# Finding a given elastic constant C11 among crystals of three elements

This entry searches 10 crystals of three elements for one whose elastic constant C11 is 190.0 GPa to within 10.0 GPa. Candidates are calculated one after another with LDA, using VASP 6.6.1.

Values of the volume per atom from earlier calculations are available for all candidates and are shown below.

```
candidate          volume per atom (Å³)
Ni2PdSn (Heusler)                13.218
Rb2TeCl6 (Fm-3m)                 26.840
Mg3ZnSe4 (P3m1)                  24.459
GaInO3 (R3c)                     10.747
Al2CoRu (P4/mmm)                 12.029
K2PdC2 (P-3m1)                   22.197
Ca2AsI (R-3m)                    28.494
ZnHg3Te4 (P-4m2)                 31.901
SrClF (P4/nmm)                   18.395
Ba3SnO (Pm-3m)                   30.305
```

For crystals of three elements, earlier calculations indicate that where the volume per atom is larger, the elastic constant C11 is mostly lower. This trend steers the search. Starting with Mg3ZnSe4, the calculation gives 80.4 GPa. That is too low, so a crystal with a smaller volume per atom is chosen next: SrClF, whose volume per atom is 18.395 Å³. It gives 106.3 GPa. As the result is too low, the search moves to a smaller volume per atom and takes Al2CoRu (12.029 Å³), which comes out at 337.2 GPa. That is too high, so a crystal with a larger volume per atom is chosen next: Ni2PdSn, whose volume per atom is 13.218 Å³. It gives 196.8 GPa. This result lies within the tolerance, and the crystal is the one sought.